At what pressure does the band gap of Zn4TeSe2S (Pmm2) reach 1.078 eV, within 0.009 eV? We answer this with LDA calculations in GPAW. We can carry out calculations at 0, 1, 2 and 4 GPa, and at no other settings.

Starting at 0 GPa, we obtain 0.984 eV.

Starting from an extreme setting gave a value below the target. That leaves only the settings on one side, and 2 GPa comes next, at 1.080 eV. That falls within the tolerance, which ends the search after two runs.